The target is a density of 5.36 g/cm³ (within 0.01 g/cm³) for GaInSe2 (P6_3mc). Calculations with PBE+D3(BJ) in VASP locate the required biaxial strain in the (0001) plane. Runs are available at -1.5, -1, -0.5 and 0 % and at no intermediate values.

Starting from 0 %, the result is 5.29 g/cm³. The value so far is too low. Since stretching a crystal usually lowers its density, the next run uses -0.5 % and gives 5.32 g/cm³. A straight line through the last two runs reaches the target near -1.17 %. The nearest available setting, -1 %, gives 5.36 g/cm³. Since this matches the target of 5.36 g/cm³ within the tolerance, no further runs are needed.